The task is to find, among 8 crystals of space group I-42m that contain oxygen, a crystal whose effective electron mass is 0.458 mₑ to within 0.090 mₑ. I run PBE calculations in VASP for one candidate after another.

The table shows the band gap of the candidates, taken from earlier calculations.

```
candidate  band gap (eV)
Ti2InAgO6          1.001
LiLaSn2O6          1.902
NaScSn2O6          1.558
ZrHf2TiO8          3.323
K3NbO8             2.816
Zr2GeSnO8          2.280
LaYAl2O6           3.680
KLaSn2O6           1.386
```

Within crystals of space group I-42m that contain oxygen, the earlier data show that a larger band gap usually means a larger effective electron mass. This guides which crystal I look at next.

My first calculation is for KLaSn2O6, and it gives 0.312 mₑ.

That is too low, so I turn to a crystal with a larger band gap: NaScSn2O6, whose band gap is 1.558 eV. It gives 0.319 mₑ.

The result lies below the target. Next I take LiLaSn2O6, with a larger band gap of 1.902 eV, and obtain 0.303 mₑ.

The result for LiLaSn2O6 moved away from the target, against the rule of thumb, so the band gap is not all that counts. I carry on with the search. To bring the value up, I go to a crystal with a larger band gap: Zr2GeSnO8 (2.280 eV). It gives 0.414 mₑ.

So this is the crystal the search was after, and I stop here.